We searched for the strain along [110] under uniaxial stress that brought the density of ZrN (rock salt) to 7.478 g/cm³, within 0.005 g/cm³, using PBEsol calculations performed with GPAW. The grid of settings comprised -1, 0, +1 and +2 % only.

The first run, at 0 %, gave 7.449 g/cm³.

Because stretching a crystal usually lowers its density, and the result up to that point was too low, −1 % was chosen next. It gave 7.479 g/cm³.

The value was within the tolerance, and the search was complete after two runs.

An interpolation of the results indicated that exactly 7.478 g/cm³ would be obtained at roughly −0.97 %.